# Finding the share of S replaced by Se at which MgSnPb4S6 (P2/m) has a given lattice parameter b

Find the share of S replaced by Se for which the lattice parameter b of MgSnPb4S6 (P2/m) equals 4.172 Å, within 0.010 Å. The calculations use PET-OMAD-S and run in UPET. The allowed settings are 0, 33.3, 66.7 and 100 %. We cannot run a calculation at any other setting.

We start at 66.7 %. The result is 4.153 Å. We are too low, but one run cannot show the way. The next run is at 100 %. It gives 4.201 Å. The settings 66.7 % and 100 % are neighbours. The target 4.172 Å lies between their results, but neither result is within the tolerance. The closest is 66.7 %, with 4.153 Å. A straight line between the two results reaches the target at about 80 %.